Searching crystals that contain zirconium for a target density

The task is to find, among 8 crystals that contain zirconium, one with a density of 9.84 g/cm³ (within 0.20 g/cm³). Candidates are calculated one by one using PBE in VASP. The mean atomic mass of each candidate is known in advance and listed here.

<table>
<tr><th>candidate</th><th>structure</th><th>mean atomic mass (u)</th></tr>
<tr><td>ZrSi2SnO8</td><td>I-4m2</td><td>33</td></tr>
<tr><td>ZrH2</td><td>I4/mmm</td><td>31</td></tr>
<tr><td>Zr4PdPt3Si4</td><td>Pm</td><td>97</td></tr>
<tr><td>ZrTa3C4</td><td>Pmm2</td><td>85</td></tr>
<tr><td>SrZrNb2O8</td><td>C2</td><td>41</td></tr>
<tr><td>ZrHfCN</td><td>P4/mmm</td><td>74</td></tr>
<tr><td>ZrNbSi2</td><td>Pmc2_1</td><td>60</td></tr>
<tr><td>Zr3O</td><td>P6_322</td><td>72</td></tr>
</table>

The choice is guided by earlier results for crystals that contain zirconium. There, crystals with a higher mean atomic mass mostly had a higher density. We start with ZrSi2SnO8 and get 4.89 g/cm³. That is too low, so next is a crystal with a higher mean atomic mass. This is ZrTa3C4, at 85 u, and it gives 11.72 g/cm³. The linear estimate is a mean atomic mass of about 71 u. Zr3O, whose mean atomic mass is 72 u, comes nearest and gives 6.66 g/cm³. Drawing a straight line through the last two results, the target should lie near a mean atomic mass of 80 u. The closest remaining candidate is ZrHfCN (74 u), which gave 9.94 g/cm³. That fits the target of 9.84 g/cm³. The crystal is found after four runs.